This entry searches 11 films with (11-20) faces for a surface energy of 0.287 J/m² within 0.060 J/m². Each candidate is calculated in turn with PET-MAD-S 1.6 in UPET.

Known mean nearest-neighbour distance of the candidates, from earlier calculations:

```
candidate         crystal structure    film  mean nearest-neighbour distance (Å)
GaInAsN(11-20)                 P3m1   7.5 Å                                2.068
AlGaSbAs(11-20)                P3m1   4.2 Å                                2.459
AlGa2SbP2(11-20)               P3m1   6.1 Å                                2.389
LaNi2Si(11-20)                 R-3m   4.0 Å                                2.421
AgAu(11-20)                 WC type   7.1 Å                                2.793
GaInSbP(11-20)                  R3m   4.3 Å                                2.449
AlBBiAs(11-20)                  R3m   7.9 Å                                2.221
CoPdO2(11-20)                  R-3m   5.6 Å                                1.872
HfSiC2(11-20)                P6_3mc   5.0 Å                                1.904
GaAlAs2(11-20)                  R3m  14.0 Å                                2.442
In2TeSe(11-20)                 R-3m   4.2 Å                                2.800
```

The candidates are films with (11-20) faces. Earlier results for films with (11-20) faces indicate that a larger mean nearest-neighbour distance mostly comes with a lower surface energy, and this guides which candidate is tried.

HfSiC2(11-20) comes first and gives 1.826 J/m².

The next candidate, AgAu(11-20), has a larger mean nearest-neighbour distance of 2.793 Å and gives 1.066 J/m².

Above target, so a larger mean nearest-neighbour distance is needed. In2TeSe(11-20), at 2.800 Å, gives 0.278 J/m².

The search stops here, since this crystal meets the target. Total: three runs.